Of 12 films with (001) faces, we looked for one with an electron affinity of 0.66 eV to within 0.10 eV, calculating the electron affinity with PBE0@PBE in GPAW for one candidate at a time. The structures had been relaxed beforehand with PBEsol. From earlier calculations, the candidates had the following values of band gap:

```json
[
  {"candidate": "SrF2(001)", "crystal structure": "Pnma", "film": "7.4 Å", "band gap (eV)": 9.04},
  {"candidate": "KCl(001)", "crystal structure": "rock salt", "film": "18.7 Å", "band gap (eV)": 7.06},
  {"candidate": "AlN(001)", "crystal structure": "rock salt", "film": "10.1 Å", "band gap (eV)": 5.14},
  {"candidate": "CsReN2F2(001)", "crystal structure": "C2/c", "film": "12.2 Å", "band gap (eV)": 3.19},
  {"candidate": "CsBSe3(001)", "crystal structure": "P2_1/c", "film": "11.8 Å", "band gap (eV)": 3.31},
  {"candidate": "Ir2SbAsS2(001)", "crystal structure": "P2_1", "film": "17.7 Å", "band gap (eV)": 1.70},
  {"candidate": "WPbO4(001)", "crystal structure": "I4_1/a", "film": "8.9 Å", "band gap (eV)": 4.98},
  {"candidate": "NaAgCl2(001)", "crystal structure": "–", "film": "11 Å, Na at the surface", "band gap (eV)": 4.02},
  {"candidate": "LiAlO2(001)", "crystal structure": "P4_12_12", "film": "14.1 Å", "band gap (eV)": 6.36},
  {"candidate": "ZrHfO4(001)", "crystal structure": "P2_1", "film": "10.4 Å", "band gap (eV)": 5.21},
  {"candidate": "LiNbO3(001)", "crystal structure": "C2/c", "film": "19.6 Å", "band gap (eV)": 5.19},
  {"candidate": "LaNbO4(001)", "crystal structure": "I4_1/a", "film": "5.7 Å", "band gap (eV)": 6.98}
]
```

Earlier results for films with (001) faces showed that those with a larger band gap mostly had a smaller electron affinity, and this guided the choice.

The electron affinity of AlN(001), the first candidate, was 0.86 eV. To bring the value down, we picked ZrHfO4(001), with a larger band gap of 5.21 eV, and obtained 0.96 eV. The result for ZrHfO4(001) moved away from the target, against the rule of thumb, so the band gap was not all that counted. The search went on. To bring the value down, we picked LaNbO4(001), with a larger band gap of 6.98 eV, and obtained 1.35 eV. Against the rule, the result for LaNbO4(001) was further from the target. Factors other than the band gap played a part, and the search went on. Since the result was too high, we chose SrF2(001), with a larger band gap of 9.04 eV. It gave 0.68 eV. It met the target of 0.66 eV, so no further crystals were examined.